## Target elastic constant C11 within a group of crystals with the wurtzite structure

Target: an elastic constant C11 of 205 GPa, within 10 GPa. Candidates: 14 crystals with the wurtzite structure. Each is calculated in turn with PET-MAD-S 1.6 in UPET 0.3.1. The mean nearest-neighbour distance of each candidate is known from earlier calculations. The table lists them.

```
candidate  mean nearest-neighbour distance (Å)
GaAs                                     2.455
CdSe                                     2.654
CdS                                      2.541
InAs                                     2.642
GaSb                                     2.657
CuO                                      1.929
PbSe                                     2.993
AlN                                      1.888
ZnS                                      2.334
ZnO                                      1.969
GaP                                      2.358
InN                                      2.159
GaN                                      1.945
AlAs                                     2.458
```

For crystals with the wurtzite structure, earlier results indicate that the elastic constant C11 is mostly lower where the mean nearest-neighbour distance is larger. The search uses this to decide which candidate to try.

1. Run 1 is InAs. Its elastic constant C11 comes out as 94 GPa.
2. That is too low. So the next candidate has a smaller mean nearest-neighbour distance: ZnS, with 2.334 Å. It gives 122 GPa.
3. Too low. Next is a crystal with a smaller mean nearest-neighbour distance, ZnO at 1.969 Å. Result: 207 GPa.

This is the crystal searched for. The search ends.